Using LAMMPS and Tersoff, we sought the biaxial strain in the (001) plane at which the mean nearest-neighbour distance of SiGe (Imm2) comes to 2.3772 Å, with a tolerance of 0.0010 Å. No setting other than -1.5, -1, -0.5 and 0 % can be run.

First result: 2.3848 Å, at 0 %. The current value is too high. Stretching a crystal usually moves its atoms apart, so -1 % is the next choice, and it gives 2.3696 Å. From a straight line through the last two runs, the estimate is -0.50 %. The run at -0.5 %, nearest to it, gives 2.3771 Å. That matches 2.3772 Å within tolerance, so the search stops here, after three runs.